# Screening crystals that contain oxygen for a chosen refractive index

The target is a refractive index of 2.354, within 0.020, among 9 crystals that contain oxygen. Each candidate is calculated separately with r2SCAN in the unnamed code. The table lists the minimum direct gap of each candidate from earlier calculations.

```
candidate,minimum direct gap (eV)
LiCoO2 (R-3m),2.0
LiScO2 (P6_3/mmc),4.3
Be4Se3O (P-43m),2.2
SrO (P6_3/mmc),3.0
CaTi2PbO6 (P4mm),3.2
HfPbO3 (R3m),3.5
ZrO2 (Pbca),4.4
LaNbO4 (I4_1/a),4.8
SiO2 (P2_1/c),6.5
```

The choice is guided by earlier results for crystals that contain oxygen: where the minimum direct gap is larger, values of refractive index are mostly lower. For LaNbO4, the first candidate, the refractive index is 2.080. That is too low, so a crystal with a smaller minimum direct gap comes next: HfPbO3, with 3.5 eV. It gives 2.306. By a straight line through the last two points, the target lies at a minimum direct gap near 3.2 eV. The closest candidate left, CaTi2PbO6 at 3.2 eV, yields 2.360. That meets the target of 2.354, and the search stops after three runs.